# Setting the density of MoPBr (P-6m2) by adjusting the pressure

The question is at which pressure the density of MoPBr (P-6m2) reaches 6.619 g/cm³, within 0.020 g/cm³. I answered it with calculations using LDA in CP2K. As for the grid, it covers 0, 1.5, 3 and 6 GPa and nothing in between, since no other settings could be run.

The first run, at 0 GPa, gives 6.492 g/cm³. The value so far is too low. Since pressure raises the density, the next setting to try is 1.5 GPa, which gave 6.616 g/cm³. That matches 6.619 g/cm³ within tolerance, so the search is done.